This entry tracks a search over biaxial strain in the (100) plane for Sc2Se3 (Pnma). The target is a minimum direct gap of 0.374 eV within 0.006 eV, and each run uses BLYP in SIESTA 5.4.2. For the structures, a prior r2SCAN relaxation was used. Available settings for the runs: -2, -1, 0, +1 and +2 %, and no others.

First run at −1 %: 0.318 eV. Below target so far. To find out which way to go, the next run is at −2 % and gives 0.279 eV.

Drawing a straight line through the two latest results puts the target at about +0.4 %, so 0 % is used as the nearest available setting. Result: 0.350 eV. Fitting a straight line to the last pair of runs points to about +0.7 %. At +1 %, the nearest setting on offer, the result is 0.375 eV. That meets the target: +1 % gives 0.375 eV, after four runs in total.